The task is to find, among 11 antimony vacancies in crystals that contain sulfur, one whose defect formation energy is 1.5 eV, within 0.1 eV. I calculate candidates one by one with PBE+D3(BJ) in VASP.

From earlier calculations, the candidates have the following values of outward shift of the neighbours.

```
candidate    crystal structure                                                                  defect  mean outward shift of neighbours (Å)
Sb2S3                     R-3m  Sb vacancy, −0.5% biaxial strain in the (0001) plane, cell of 34 atoms                                  0.05
BiSb5Te5S4                  Cm                              Sb vacancy (site 3 of 5), cell of 29 atoms                                 −0.06
BiSbS3                      Cm                              Sb vacancy (5-fold site), cell of 29 atoms                                  0.11
Bi2Sb2Te3S3                R3m                              Sb vacancy (site 2 of 2), cell of 29 atoms                                 −0.01
Sb4Te5S                     P1                              Sb vacancy (site 1 of 4), cell of 29 atoms                                  0.16
SbSI                      Pnma                                            Sb vacancy, cell of 23 atoms                                  0.02
Sb2SeSI2                Pmn2_1                              Sb vacancy (5-fold site), cell of 23 atoms                                 −0.56
Sb2Te2S                   P3m1                              Sb vacancy (site 5 of 6), cell of 44 atoms                                  0.13
Sb4Se3SI4                   Pm                              Sb vacancy (site 2 of 4), cell of 23 atoms                                 −0.47
Sb2AsS2                   C2/m                              Sb vacancy (5-fold site), cell of 29 atoms                                  0.09
BiSb3Te4S2                 R3m                              Sb vacancy (site 2 of 3), cell of 29 atoms                                 −0.14
```

For antimony vacancies in crystals that contain sulfur, earlier results show the defect formation energy mostly falling as the outward shift of the neighbours rises. I use this to pick the next candidate.

I start with the Sb vacancy in Sb4Se3SI4, which gives 2.6 eV. Since the result lies above the target, I pick the Sb vacancy in Bi2Sb2Te3S3, whose outward shift of the neighbours is larger at −0.01 Å. It gives 2.3 eV. The value is too high. Next is the Sb vacancy in Sb4Te5S, with a larger outward shift of the neighbours of 0.16 Å, and it gives 1.5 eV. This meets the target 1.5 eV within the tolerance, and the search ends with this crystal.